## Finding the strain along [100] under uniaxial stress at which BaO2 (I4/mmm) reaches a target static permittivity

Our aim is to find the strain along [100] under uniaxial stress at which BaO2 (I4/mmm) has a static permittivity of 16.30, within 0.06. To this end we carry out a series of PBEsol calculations in VASP 6.6.1. We should keep in mind that runs are possible only at -1, 0, +1 and +2 %.

We begin at 0 %, where the calculation yields 15.89. We are below the target and need a second point to see which way to go. At +2 % the calculation gives 16.80. If we draw a straight line through the last two results, it meets the target at roughly +0.9 %. We therefore run at +1 %, the closest setting available, and obtain 16.29. This meets the target of 16.30 within the tolerance, which brings the search to an end.